For MgZnO2 (P-4m2), the task is to tune the pressure until the mean nearest-neighbour distance is 1.960 Å, within 0.004 Å. Each setting is calculated with rigid-ion Morse in LAMMPS. The calculations can be done at 0, 4, 8 and 12 GPa and at no other settings.

Our first calculation was done at 0 GPa. It gives 1.971 Å. Our current value was too high. Physics helps here: pressure usually brings the atoms closer together. That fixes the side of the next setting, 8 GPa, and the run there gave 1.938 Å. Drawing a straight line through the last two results puts the target at roughly 2.7 GPa. The next run was therefore at 4 GPa, the nearest available setting, and gives 1.953 Å. The target of 1.960 Å lies between the results for 0 GPa and 4 GPa, which are neighbouring settings, but neither result falls within the tolerance. The closest is 4 GPa, at 1.953 Å. A straight line between the two results reaches the target at about 2.4 GPa.

The following table gives every run from this report, listed in the order in which it was done.

| pressure (GPa) | mean nearest-neighbour distance (Å) |
|---|---|
| 0 | 1.971 |
| 8 | 1.938 |
| 4 | 1.953 |